For PdPtCl4 (single layer), the share of Cl replaced by Br is sought at which the mean nearest-neighbour distance comes to 2.2859 Å (within 0.0070 Å). Calculations with PBEsol in the unnamed code were used for this. Runs can only be performed at the following settings: 0, 25, 50, 87.5 and 100 %.

The first run, at 87.5 %, gives 2.3914 Å. This is too high, and from one run the direction to go is not known, so a second run is made at 25 %. It gives 2.3091 Å.

A straight line through the last two runs reaches the target at about 7 %. The nearest available setting is 0 %, which gives 2.2865 Å. This falls within the tolerance, so the search is complete after three runs.